Using VASP at the r2SCANh level, we looked for a crystal among 11 crystals of three elements whose band gap is 7.1 eV, within 0.2 eV, one calculation at a time. The crystal structures had been relaxed beforehand with PBE. Each candidate's mean atomic mass, already known, is given below.

```
candidate	mean atomic mass (u)
NaNbO3 (R-3)	32.78
ZrGeO4 (P-4m2)	37.98
Sr4Sb2O (I4/mmm)	87.14
Na4ClF3 (Pm-3m)	23.05
Sr4As2O (I4/mmm)	73.76
GaIn3N4 (P-43m)	58.78
SiGeO4 (P-42_1m)	27.45
Y3GaN4 (P-43m)	49.06
Ag2ClF (P4/mmm)	67.55
Ga3AsP2 (Imm2)	57.67
HfSiO4 (Cmmm)	45.10
```

Among earlier results for crystals of three elements, those with a higher mean atomic mass mostly have a smaller band gap, which guides the choice here.

The first candidate is Sr4Sb2O, with a band gap of 1.8 eV. The result is below the target, so we moved to NaNbO3, whose mean atomic mass is lower at 32.78 u. It gives 5.3 eV. Too low. A lower mean atomic mass should help, so Na4ClF3 (23.05 u) comes next, giving 7.2 eV. That identifies the crystal sought, and no further candidates are needed.